### Searching crystals of two elements for a given minimum direct gap

Here the aim is to find, among 8 crystals of two elements, one with a minimum direct gap of 2.045 eV, within 0.040 eV. The calculations use LDA in Elk and cover one candidate at a time. These calculations start from structures relaxed with rVV10.

For each candidate, the known mean atomic mass is listed below.

| candidate | mean atomic mass (u) |
|---|---|
| MoSe2 (P6_3/mmc) | 84.6 |
| SnO (Pmn2_1) | 67.4 |
| WSe2 (P6_3/mmc) | 113.9 |
| SnS (Pnma) | 75.4 |
| MoSe2 (R3m) | 84.6 |
| WS2 (R3m) | 82.7 |
| BN (P6_3/mmc) | 12.4 |
| WTe2 (P6_3/mmc) | 146.3 |

For crystals of two elements, a higher mean atomic mass mostly goes with a smaller minimum direct gap. The search uses this as a guide.

The first candidate is MoSe2 (R3m). Its minimum direct gap comes out as 1.376 eV. This is too low. So the next candidate should have a lower mean atomic mass. It is SnO, with a mean atomic mass of 67.4 u. It gives 2.048 eV. That matches the target. No further crystal needs to be checked.